Searching films that contain zinc for a chosen ionisation energy

Using PBEsol+D3 in SIESTA 5.4.2, we will calculate the ionisation energy of 10 films that contain zinc one by one until we find one at 5.038 eV, allowing a deviation of 0.040 eV.

Before we start, let's look at the band gap of each candidate, as found in earlier calculations.

| candidate | crystal structure | film | band gap (eV) |
|---|---|---|---|
| ZnTe(10-10) | – | 7 Å, Te at the surface | 1.942 |
| Zn2TeSe(10-10) | – | 7 Å, Se at the surface | 2.150 |
| ZnF2(110) | rutile | 13.6 Å | 3.392 |
| Zn2CdO3(110) | Cmc2_1 | 10.1 Å | 0.917 |
| Zn3Te2Se(11-20) | P3m1 | 6.4 Å | 1.700 |
| MgZnSe2(11-20) | R3m | 6.1 Å | 2.463 |
| ZnO(110) | zinc blende | 4.8 Å | 1.754 |
| ZnHg2Te3(010) | Imm2 | 20.6 Å | 0.615 |
| ZnS(110) | zinc blende | 9.6 Å | 2.716 |
| K2Zn6O7(100) | P4_2/mnm | 10.8 Å | 1.224 |

Among films that contain zinc, those with a larger band gap have mostly shown a higher ionisation energy in earlier results. That rule guides the choice here.

1. Starting with ZnF2(110), the calculation yields 8.162 eV.
2. The value lies above the target. A crystal with a smaller band gap is therefore next: ZnHg2Te3(010), whose band gap is 0.615 eV. It gives 5.015 eV.

This crystal matches the target, which ends the search after two runs.